Finding a crystal with a given electronic permittivity among crystals of space group I-42d

The question was which of 8 crystals of space group I-42d had an electronic permittivity of 6.0, within 0.1. We calculated the electronic permittivity one candidate at a time, with r2SCAN in the unnamed plane-wave code.

The table below gave the band gap for every candidate, taken from earlier calculations.

```
candidate  band gap (eV)
AuBS2                1.8
ScCuS2               1.3
Ge2SnN4              1.5
LiBS2                2.8
AgGaS2               1.6
LiGaSe2              2.7
HfSe2                2.2
NaGaS2               3.3
```

Among crystals of space group I-42d, earlier results showed a larger band gap mostly going with a lower electronic permittivity, and that guided which candidate we picked.

First up was LiBS2. Its electronic permittivity was 5.1. That was too low, so the next crystal had a smaller band gap. It was HfSe2, with 2.2 eV, and it gave 5.2. To bring the value up, the next pick had a smaller band gap. It was AuBS2, whose band gap was 1.8 eV, and the result was 9.3. We stopped the search without a match. Going by the rule that guided it and what we had already computed, the band gap had to land between 1.8 eV and 2.2 eV to reach 6.0. No candidate we hadn't tried yet sat in that window. Of everything we ran, HfSe2 came closest, with 5.2.